Biaxial strain in the (0001) plane needed to reach a target density for SiGe2Sn (P6_3mc)

At which biaxial strain in the (0001) plane does the density of SiGe2Sn (P6_3mc) reach 4.92 g/cm³, within 0.01 g/cm³? Calculations with PBEsol in GPAW answer this. Runs are possible only at -1.6, -0.8, 0, +0.8 and +1.6 %.

A first calculation at 0 % returns 4.86 g/cm³.

The value so far is too low. Since stretching a crystal usually lowers its density, the next run moves to -0.8 %, which gives 4.92 g/cm³. This falls within the tolerance, so the search for 4.92 g/cm³ ends with two runs.